The biaxial strain in the (010) plane is sought at which ZrTiPb2O6 (Pmm2) has a density of 7.840 g/cm³, with a tolerance of 0.008 g/cm³. Calculations with PBEsol in VASP 6.6.1 decide the question. The set of permitted settings is restricted to 0, +0.5, +1 and +1.5 %.

Starting at 0 %, the result is 7.940 g/cm³. The current result is too high, and stretching a crystal usually lowers its density. The search therefore moves to +0.5 %. Result: 7.888 g/cm³. From the last two runs a linear estimate gives about +0.96 %, so the next run is at +1 %, the nearest setting to it. It returns 7.837 g/cm³. The tolerance is met, and no further runs are needed. The search took three runs.